We searched for the pressure that gave Sc (hcp) a mean nearest-neighbour distance of 3.2346 Å, within 0.0040 Å. The calculations used SevenNet-0 in SevenNet. Runs were possible only at 0, 1.5, 3 and 4.5 GPa.

A first run at 4.5 GPa came out at 3.1850 Å. Pressure usually brings the atoms closer together. The value so far was too low, so this fixed the side to search. We ran 1.5 GPa and obtained 3.2363 Å. This was within the tolerance. The search stopped.